The question now is at which thickness of a film with (11-20) faces the mean nearest-neighbour distance of CoAg (R-3m) reaches 2.539 Å, to within 0.002 Å. I answer it with EAM calculations in LAMMPS 22 Jul 2025. I can only run the calculation at 5.4, 6.8, 8.1 and 9.5 Å, so I will restrict the search to these settings.

To start, I take 8.1 Å and get 2.569 Å. The result lies above the target, and a second run is needed to find the direction. At 9.5 Å it comes out at 2.582 Å. That moved away from the target. The next run is therefore at 6.8 Å, on the other side, and gives 2.567 Å. That moved in the right direction, though not far enough. The next run is at 5.4 Å, further on, and gives 2.539 Å. This is near enough to 2.539 Å, and the search is finished.